We now ask at which share of Ni replaced by Cu the lattice parameter a of AlNi (CsCl type) reaches 2.89 Å, to within 0.01 Å, and we answer this with calculations using PBE in GPAW. Here the choice is limited: a run can be performed at 0, 25, 50, 75 and 100 %, and at no other setting.

We begin at 75 %, where the calculation yields 2.96 Å. This is too high, and a single run does not tell us which way to move, so we make a second run at 25 %. It gives 2.92 Å. That step moved the right way yet fell short, so the next run is at 0 %, further along, and it yields 2.89 Å. Since this is within the tolerance of the target, the search ends at this point.